Which pressure gives the target lattice parameter c for Si2GeO6 (C222)

The question was at which pressure the lattice parameter c of Si2GeO6 (C222) reached 5.679 Å, within 0.004 Å. I answered it with calculations using rigid-ion Morse in LAMMPS. Only the settings 0, 3, 6 and 9 GPa were available for runs, so I could not check anything in between.

At 0 GPa, the first result was 5.744 Å. Since pressure usually shortens the lattice parameters and the current value was too high, the next run went to 3 GPa. That run gave 5.713 Å. Drawing a straight line through the last two results put the target at roughly 6.3 GPa, so I ran the closest available setting, 6 GPa. It gave 5.689 Å. The last step had gone the right way but not far enough, so the next run was at 9 GPa, further on. It gave 5.671 Å. Neither 6 GPa nor 9 GPa gave a result within the tolerance, although these two neighbouring settings straddled 5.679 Å. Interpolating linearly between them gave about 7.7 GPa. Of the two, 9 GPa came closest with 5.671 Å.